Here the strain along [110] under uniaxial stress serves as the setting to be tuned. The goal is a band gap of 0.72 eV for BaSn2PbO6 (P4/mmm), within 0.01 eV, as calculated with PW91 in SIESTA. Each crystal structure had first been relaxed using r2SCAN. Each calculation must use one of the settings -1.6, -0.8, 0, +0.8 and +1.6 %. Settings outside this list are not available.

A first calculation is made at 0 %. It yields 0.84 eV.

The result lies above the target. To find the direction, a second run follows at +0.8 %, giving 0.78 eV.

The last two runs suggest, by a linear estimate, a setting of about +1.60 %. The closest available one is +1.6 %. It gives 0.72 eV.

At +1.6 %, the value 0.72 eV lies within the tolerance. The search ends after three runs.